One by one, 9 crystals that contain germanium can be calculated with MACE-MPA-0 in MACE 0.3.16. The question is which of them has a formation energy of -1.646 eV/atom, within 0.090 eV/atom. The following table lists the volume per atom of the candidates, known from earlier calculations.

| candidate | structure | volume per atom (Å³) |
|---|---|---|
| Pt4SiGe3 | R3 | 16.05 |
| Zr6NbGeO16 | C2 | 11.47 |
| GeTe | rock salt | 27.12 |
| GeSn3O8 | I-42m | 11.21 |
| Si4Ge3CO16 | C2 | 14.19 |
| MgHgGe2As4 | I-4 | 26.09 |
| Zr2HfGeS8 | C222 | 24.36 |
| Si3Ge2SnC2 | Cm | 16.19 |
| FeGe | NiAs type | 13.23 |

Within crystals that contain germanium, earlier results link a larger volume per atom to a higher formation energy in most cases. That link steers the choice.

The first candidate is Pt4SiGe3, with a formation energy of -0.372 eV/atom. The result is too high. Aiming lower, we pick a candidate with a smaller volume per atom, namely GeSn3O8 with 11.21 Å³, and obtain -1.684 eV/atom. That matches the target of -1.646 eV/atom within the tolerance, so the search ends with this crystal.